This entry finds the share of Ba replaced by Pb at which the lattice parameter c of BaTiO3 (R3m) reaches 7.146 Å, within 0.004 Å. Calculations with revPBE in SIESTA 5.4.2 supply each value. Only the settings 0, 33.3, 66.7 and 100 % are available for this search.

A first run at 66.7 % returns 7.126 Å. That falls short of the target. To learn which way to go, a second run at 100 % follows and returns 7.104 Å. A straight line through the two latest results meets the target near 36 %. The closest available setting is 33.3 %, which gives 7.148 Å. This lies within the tolerance, so the search stops here.